The task is to find the pressure at which AlB2N3 (C2/m) has a lattice parameter a of 13.2982 Å, within 0.0200 Å. The calculations use r2SCAN+rVV10 in VASP 6.6.1. The available settings are limited to 0, 0.5, 1 and 1.5 GPa.

The search begins at 0 GPa, which gives 13.5716 Å. So far the value is too high. It is known that pressure usually shortens the lattice parameters. This points to 1 GPa as the next setting. The result is 13.2890 Å. This is within the tolerance of the target. The search ends with two runs in total.